Out of 9 crystals of space group P-6m2 that contain selenium, we wanted the one whose maximum atomic spin moment is 1.86 μB, give or take 0.04 μB. Each candidate was calculated in turn with rVV10, using the unnamed plane-wave code. Here is the mean nearest-neighbour distance of each candidate, taken from earlier calculations:

```
candidate,mean nearest-neighbour distance (Å)
V3MoSe8,2.5363
ReMoSe4,2.5648
VFeSe2S2,2.4100
NbFeTe2Se2,2.6562
TaFeTe2Se2,2.6366
TaFeSe2S2,2.4684
NbFeSe2S2,2.4717
TaCrTe2Se2,2.6760
FeSbSe2S2,2.6034
```

Among crystals of space group P-6m2 that contain selenium, a larger mean nearest-neighbour distance has mostly gone with a larger maximum atomic spin moment in earlier results. I used that to guide the choice.

I started with ReMoSe4, which gives 0.43 μB. That is too low, so the next candidate should have a larger mean nearest-neighbour distance: NbFeTe2Se2, with a mean nearest-neighbour distance of 2.6562 Å. It gives 1.84 μB. That is close enough to 1.86 μB, so the search stops with this crystal.